The task was to find which of 13 crystals of three elements has a minimum direct gap of 2.230 eV, within 0.200 eV. The minimum direct gap was calculated for one candidate at a time with r2SCAN in the unnamed code.

Previously calculated formation energies of the candidates are listed below.

| candidate | structure | formation energy (eV/atom) |
|---|---|---|
| Sr3SiS | P3m1 | −0.913 |
| Y2AlN3 | C2/m | −1.477 |
| ZrZnO3 | R-3 | −2.776 |
| NaTaO3 | Amm2 | −2.873 |
| NbAlO4 | C2/m | −3.093 |
| SnPb6Te7 | R-3m | −0.475 |
| LiAlO2 | P4_12_12 | −2.959 |
| Sc2AlN3 | R3 | −1.788 |
| Ga3In2N5 | R-3m | −0.014 |
| Sc2HgS4 | P-42m | −1.416 |
| MgSiO3 | R-3 | −2.959 |
| LiTaO3 | R3c | −2.945 |
| Sr4Hf3O10 | I4/mmm | −3.545 |

Among crystals of three elements, earlier data showed formation energy and minimum direct gap mostly moving in opposite directions: a higher formation energy usually meant a smaller minimum direct gap. Candidates were picked accordingly.

The search started with MgSiO3, which gave 7.212 eV.

With the result too high, the search moved to a higher formation energy: SnPb6Te7 (−0.475 eV/atom), which gave 0.902 eV.

The last two results, joined by a straight line, indicated a formation energy of roughly −0.998 eV/atom. The next candidate was Sr3SiS (−0.913 eV/atom), giving 0.930 eV.

Too low. The next candidate, Sc2AlN3, had a lower formation energy (−1.788 eV/atom) and gave 2.688 eV.

Drawing a straight line through the last two points gave a formation energy of about −1.560 eV/atom. Y2AlN3, with −1.477 eV/atom, was nearest among those left and yielded 1.048 eV.

Result: no crystal found. The rule used for the search, together with the results obtained, indicated a formation energy between −1.788 eV/atom and −1.477 eV/atom. None of the candidates not yet tried lay within those limits. The closest was Sc2AlN3, at 2.688 eV. In total, five runs were made.